Determination of the pressure that sets the extinction coefficient at 589 nm of Ge3PbTe4 (R3m)

Calculations with r2SCAN in VASP 6.6.1 determine which pressure brings the extinction coefficient at 589 nm of Ge3PbTe4 (R3m) to 3.7, within 0.1. The settings at which a run can be performed are 0, 1, 2 and 3 GPa, and no intermediate values are available.

The search starts at 1 GPa, which gives 3.3. Below target. To find the direction, the next run is made at 3 GPa, which gives 4.2. By a linear estimate through the last two points, the target lies at about 1.9 GPa. The next run uses 2 GPa and yields 3.7. That lies within the tolerance, so no further run is needed. Total: three runs.